**Screening crystals that contain phosphorus by net spin moment per atom**

Search among 10 crystals that contain phosphorus for a net spin moment per atom of 2.44 μB, within 0.09 μB. Each candidate is calculated separately with r2SCAN, using VASP. From earlier calculations, the mean nearest-neighbour distance of every candidate is known. The values are:

```
candidate,structure,mean nearest-neighbour distance (Å)
Na3MnPCO7,P2_1/m,1.6846
LiVPO5,Pnma,1.6258
DyP,rock salt,2.8340
MnPtP,half-Heusler,2.5293
VNiP,half-Heusler,2.3490
GdP,rock salt,2.8709
CrPO4,Cmcm,1.5992
FePO4,P6_422,1.5798
LiVPO5,Aem2,1.6164
TiVP2,Imm2,2.4218
```

For crystals that contain phosphorus, earlier results indicate that the net spin moment per atom is mostly larger where the mean nearest-neighbour distance is larger. The choice of candidates follows this trend.

For MnPtP, the first candidate, the calculated net spin moment per atom is 1.35 μB. The last result is too low, so the next candidate has a larger mean nearest-neighbour distance: GdP, with 2.8709 Å. It gives 3.50 μB. Linear estimate: mean nearest-neighbour distance about 2.7025 Å. Nearest remaining candidate: DyP, 2.8340 Å. Result: 2.49 μB. This crystal meets the target 2.44 μB within the tolerance, so it is the one sought. The search ends after three runs.